# Finding the biaxial strain in the (0001) plane that gives Zn2SeS (P3m1) a wanted volume per atom

Using revPBE+D3 in GPAW, we look for the biaxial strain in the (0001) plane at which the volume per atom of Zn2SeS (P3m1) comes to 20.312 Å³, with a tolerance of 0.060 Å³. For this question, the available settings are -1.5, 0, +1.5 and +3 %, and we cannot compute any values in between.

At 0 %, our first run yields 20.721 Å³. The current value is too high, and stretching a crystal usually gives it more volume. The next setting is therefore −1.5 %. It returns 20.298 Å³. This meets the target of 20.312 Å³ within the tolerance, and the search finishes after two runs.